At what biaxial strain in the (0001) plane does the strain normal to the plane of GeC (R-3m) reach 0.91 %, to within 0.08 %? We answer this with GFN1-xTB calculations in tblite. Calculations are available only at -2.4, -1.2, +1.2 and +2.4 %, so the answer has to be one of these settings.

The search opens with a run at +2.4 %, which gives -0.78 %. The value so far is too low. Since a crystal that is stretched in a plane usually gets thinner across it, the next setting to try is -1.2 %, which gives 0.42 %. Drawing a straight line through the last two results, we expect the target near -2.7 %. We therefore run at -2.4 %, the closest available setting, and obtain 0.88 %. Since this is within the tolerance of the target value, the search is complete after three runs.